Our target is a mean nearest-neighbour distance of 2.409 Å for Al4Se3S (P3m1), within 0.001 Å. We vary the biaxial strain in the (0001) plane and calculate each setting with PBE+D3(BJ) in VASP 6.6.1. We restrict the search to -1.5, -1, -0.5 and 0 %, since the setup allows runs at these settings only.

We start at 0 % and get 2.418 Å. The current value is too high, and stretching a crystal usually moves its atoms apart. The next run therefore uses -0.5 % and returns 2.412 Å. Still short of the target, we push further to -1.5 %, which gives 2.402 Å. By a linear estimate, the target lies at about -0.80 %. The run at -1 %, the nearest available setting, gives 2.407 Å. Between -1 % and -0.5 %, which sit next to each other among the available settings, the result crosses 2.409 Å without either run landing within the tolerance. The search reports -1 % as the closest, at 2.407 Å. Linear interpolation gives about -0.80 %.